Which of 10 films with (11-20) faces has a surface energy of 0.520 J/m², within 0.050 J/m²? We answer this by calculating the surface energy of one candidate after another with PET-MAD-S 1.6 in UPET.

Values of mean nearest-neighbour distance for all candidates, known from earlier calculations, are collected in the table below.

```
candidate,crystal structure,film,mean nearest-neighbour distance (Å)
Al3GaAs3P(11-20),R3m,4.0 Å,2.36
KSbO3(11-20),R-3,8.1 Å,2.09
Li2SnN2(11-20),P-3m1,4.9 Å,2.06
ZrTiN2(11-20),R-3m,6.2 Å,2.05
InAlSb2(11-20),R3m,6.8 Å,2.69
CuAg(11-20),R-3m,6.9 Å,2.58
InAg(11-20),WC type,9.5 Å,2.83
HgZnTe2(11-20),P3m1,4.4 Å,2.62
AlInSbN(11-20),R3m,3.9 Å,2.07
In3Sb2P(11-20),P3m1,4.5 Å,2.65
```

Earlier results for films with (11-20) faces show that those with a larger mean nearest-neighbour distance mostly have a lower surface energy. This guides the choice of candidates.

ZrTiN2(11-20) is calculated first and gives a surface energy of 2.899 J/m². Since the result exceeds the target, the next candidate has a larger mean nearest-neighbour distance. This is InAg(11-20) (2.83 Å), which gives 0.522 J/m². With a result matching 0.520 J/m², this crystal is the one sought, identified after two runs.